We now ask which of 11 crystals that contain yttrium has an effective electron mass of 0.249 mₑ, within 0.040 mₑ. The effective electron mass is calculated with PBE in VASP, one candidate at a time.

The following table gives the band gap for each candidate, as obtained in earlier calculations.

```
candidate,structure,band gap (eV)
Y2Si3P4O3,P-42_1m,1.3
YAl2Ga4InN8,Cm,1.6
Y2ScNbO7,Cm,4.2
YAl2In2N5,Cm,1.2
YScIn2N4,C2,0.8
Y2ScAlN4,R-3m,0.3
LaYAl2O6,R32,4.5
YAlInN3,P3m1,1.6
Y4ZrHf3O14,R-3m,3.2
YSc2BiO6,P-6m2,1.3
YAl2GaN4,I4/mmm,1.5
```

To choose among the candidates, we use a trend seen in earlier results for crystals that contain yttrium: those with a larger band gap mostly show a larger effective electron mass.

We start the search with YSc2BiO6 and obtain 0.511 mₑ.

That lies above the target, so we look for a smaller band gap. The choice is YScIn2N4, whose band gap is 0.8 eV, and the result is 0.128 mₑ.

From a linear estimate based on the last two runs, the target should lie at a band gap near 1.0 eV. The closest candidate left is YAl2In2N5, with 1.2 eV. Its result is 0.221 mₑ.

Since this falls within the tolerance, this crystal is the answer, found after three runs.